### Screening films that contain gallium for a target ionisation energy

Using PBEsol in GPAW 26.7.0, we calculate the ionisation energy of one candidate after another from 10 films that contain gallium until one comes within 0.1 eV of 5.8 eV. All structures had first been relaxed with PBE, and the calculations were then done on them.

The following table shows the band gap of the candidates, as found in earlier calculations.

```
candidate,crystal structure,film,band gap (eV)
GaIn2As3(100),Imm2,8.5 Å,0.927
GaAl3N4(11-20),P3m1,6.3 Å,2.448
GaInP2(11-20),P3m1,6.1 Å,1.088
GaN(110),zinc blende,11.2 Å,1.463
GaBSb2(11-20),R3m,8.1 Å,0.372
AlGa2SbP2(11-20),P3m1,4.1 Å,1.708
Al5Ga2N7(11-20),–,"11 Å, Ga at the surface",2.594
GaAlN2(10-10),R-3m,4.3 Å,0.191
GaInAs2(11-20),R3m,6.3 Å,0.419
GaIn4As5(100),Imm2,6.5 Å,0.517
```

Among films that contain gallium, a larger band gap has mostly gone together with a higher ionisation energy in earlier results, and this is used to choose among the candidates.

1. The search begins with GaIn4As5(100), for which the calculation gives 4.9 eV.
2. Since the value falls short of the target, the next candidate should have a larger band gap. This is GaN(110), at 1.463 eV, which yields 5.8 eV.

Since this agrees with 5.8 eV, the crystal sought has been found, after two runs.